Searching crystals of space group P3m1 that contain palladium for a chosen formation energy

Among 12 crystals of space group P3m1 that contain palladium, we search for one whose formation energy equals -0.09 eV/atom to within 0.01 eV/atom. Each candidate is calculated in turn with r2SCAN in the unnamed plane-wave code.

For each candidate, the table below lists the volume per atom obtained in earlier calculations.

```
candidate     volume per atom (Å³)
InAu2PdSb                    21.70
InCuPd2                      15.88
CuPd2Sb                      16.97
AuPdSnSb                     21.78
CoPd2W2Si4                   15.10
CuPdSnSb                     19.62
AgAuPd2Sn                    18.88
AgAuPdSn2                    20.62
AgPdSnSb                     22.09
InAuPd2                      17.39
In3Cu2Au4Pd3                 19.26
In2AuPd2                     19.28
```

Among crystals of space group P3m1 that contain palladium, a larger volume per atom has mostly gone together with a lower formation energy in earlier results, and the search makes use of this.

Starting with CuPdSnSb, we obtain a formation energy of -0.24 eV/atom. Since the value is too low, we move to a crystal with a smaller volume per atom, namely InAuPd2 at 17.39 Å³. Its result is -0.09 eV/atom. That crystal meets the target within the tolerance, so the search concludes here, having taken two runs.